# Selection from antimony-doped crystals that contain silicon by change in volume per atom

Here the question is which of 12 antimony-doped crystals that contain silicon reaches a change in volume per atom of 1.7 % within 0.1 %, answered by calculating one candidate at a time with HSE06 in the unnamed plane-wave code.

The distance to the site's neighbours of each candidate, known from earlier calculations, is listed in the following table.

```json
[
  {"candidate": "Ti6SiGe2", "crystal structure": "P-62m", "defect": "Sb-doped, cell of 54 atoms", "mean distance to neighbours (Å)": 2.67},
  {"candidate": "TiFe4Si3", "crystal structure": "P4/mmm", "defect": "Sb-doped, cell of 32 atoms", "mean distance to neighbours (Å)": 2.45},
  {"candidate": "Zr5Si3", "crystal structure": "P6_3/mcm", "defect": "Sb-doped, cell of 48 atoms", "mean distance to neighbours (Å)": 2.99},
  {"candidate": "Pd2Si", "crystal structure": "P-62m", "defect": "Sb-doped, cell of 27 atoms", "mean distance to neighbours (Å)": 2.71},
  {"candidate": "MgCu2SiS4", "crystal structure": "Pmn2_1", "defect": "Sb-doped, cell of 32 atoms", "mean distance to neighbours (Å)": 2.49},
  {"candidate": "FeSi", "crystal structure": "CsCl type", "defect": "Sb-doped, cell of 32 atoms", "mean distance to neighbours (Å)": 2.44},
  {"candidate": "Nb3Si", "crystal structure": "Pm-3n", "defect": "Sb-doped, cell of 32 atoms", "mean distance to neighbours (Å)": 2.93},
  {"candidate": "Nb5Si3", "crystal structure": "P6_3/mcm", "defect": "Sb-doped, cell of 32 atoms", "mean distance to neighbours (Å)": 2.88},
  {"candidate": "TiSi", "crystal structure": "Pnma", "defect": "Sb-doped, cell of 32 atoms", "mean distance to neighbours (Å)": 2.76},
  {"candidate": "WSi2", "crystal structure": "I4/mmm", "defect": "Sb-doped, cell of 48 atoms", "mean distance to neighbours (Å)": 2.76},
  {"candidate": "Hf3Si2", "crystal structure": "P4/mbm", "defect": "Sb-doped, cell of 30 atoms", "mean distance to neighbours (Å)": 2.84},
  {"candidate": "Co3Si", "crystal structure": "P6_3/mmc", "defect": "Sb-doped, cell of 24 atoms", "mean distance to neighbours (Å)": 2.51}
]
```

In earlier results for antimony-doped crystals that contain silicon, a larger distance to the site's neighbours usually came with a smaller change in volume per atom. Candidates were selected with this in mind. First in line is Sb-doped FeSi, yielding 3.8 %. As the value is above the target, Sb-doped Nb5Si3 is chosen next for its larger distance to the site's neighbours of 2.88 Å, and it gives 1.7 %. Because this result lies within the tolerance, this crystal is the one sought, identified after two runs.